**Sr2HfRuO6 (C2/m): finding the biaxial strain in the (100) plane that gives the wanted mean nearest-neighbour distance**

The question here is which biaxial strain in the (100) plane gives Sr2HfRuO6 (C2/m) a mean nearest-neighbour distance of 2.094 Å, within 0.002 Å. I calculated it with PBE in Quantum ESPRESSO. Runs are possible at -2, -1, 0, +1 and +2 % and at no other settings.

Starting at -1 %, I get 2.108 Å.

The result so far is too high. Since stretching a crystal usually moves its atoms apart, I moved to -2 %, which gives 2.095 Å.

Done: -2 % gives 2.095 Å, which is within tolerance, after two runs in total.